Calculations with PBEsol in VASP 6.6.1 are used to identify which of 8 films with (110) faces that contain iodine has an ionisation energy of 4.963 eV, within 0.020 eV. The candidates are treated one at a time.

For each candidate, the mean nearest-neighbour distance has been obtained in earlier calculations. These values are as follows.

```
candidate        crystal structure                     film  mean nearest-neighbour distance (Å)
CsK2I3(110)                      –   10 Å, K at the surface                                3.715
NaI(110)                 rock salt                    6.8 Å                                3.143
RbKIBr(110)                 P4/mmm                    3.5 Å                                3.459
Li3Ag2I5(110)                    –  10 Å, Ag at the surface                                2.875
LiI(110)                         –  10 Å, Li at the surface                                2.834
CsI(110)                 CsCl type                   19.1 Å                                3.877
AgI(110)                 rock salt                    8.5 Å                                2.836
Cs2SnI4Br2(110)               Imm2                    6.6 Å                                2.971
```

For films with (110) faces that contain iodine, earlier results indicate that the ionisation energy is mostly lower where the mean nearest-neighbour distance is larger. The choice of the next candidate follows this.

The search begins with NaI(110), which gives 5.415 eV. The result lies above the target. Moving to a larger mean nearest-neighbour distance, the next candidate is CsK2I3(110), at 3.715 Å, and it gives 5.228 eV. Since the value is too high, a candidate with a larger mean nearest-neighbour distance follows, namely CsI(110) with 3.877 Å. The calculation gives 4.968 eV. Having reached the target after three runs, the search ends with this crystal.